## Search among crystals that contain tungsten for a prescribed maximum zone-centre phonon frequency without LO shift

Among 15 crystals that contain tungsten, one with a maximum zone-centre phonon frequency without LO shift of 256.7 cm⁻¹, within 8.0 cm⁻¹, is sought. The maximum zone-centre phonon frequency without LO shift is calculated for one candidate at a time at the r2SCAN+rVV10 level with VASP 6.6.1.

Values of the volume per atom from earlier calculations are given below for all candidates.

| candidate | volume per atom (Å³) |
|---|---|
| WTe2 (P6_3/mmc) | 25.7 |
| WSe2 (P6_3/mmc) | 20.7 |
| WMoSe4 (P-6m2) | 20.7 |
| WMoO4 (P-6m2) | 11.3 |
| WMoS4 (P-6m2) | 18.1 |
| WP2 (I4/mmm) | 13.6 |
| W3Te5Se (Cm) | 25.3 |
| WSnSe2S2 (P3m1) | 21.9 |
| WGe2 (I4/mmm) | 14.9 |
| WS2 (P6_3/mmc) | 18.1 |
| WSi2 (I4/mmm) | 13.4 |
| NbW3Se8 (P-6m2) | 21.1 |
| WSnS4 (P-6m2) | 20.1 |
| WMoTe4 (P-6m2) | 25.8 |
| W2TeSe3 (P3m1) | 21.9 |

The choice of candidates is guided by earlier results for crystals that contain tungsten, in which those with a larger volume per atom mostly show a lower maximum zone-centre phonon frequency without LO shift.

WSe2 is calculated first and gives 308.9 cm⁻¹.

Since this result is too high, a crystal with a larger volume per atom is selected next: WSnSe2S2, with 21.9 Å³, which gives 365.5 cm⁻¹.

This result for WSnSe2S2 runs counter to the rule of thumb, so the volume per atom cannot be the sole determining factor. The search continues with the remaining candidates. As the result is too high, WTe2 is calculated next, its volume per atom of 25.7 Å³ being larger. It yields 246.0 cm⁻¹.

The target is estimated at a volume per atom of about 25.4 Å³ by a straight line through the last two points, and W3Te5Se, with 25.3 Å³, is the closest remaining choice. It gives 260.1 cm⁻¹.

This result is within the tolerance, so this crystal was identified as the one sought.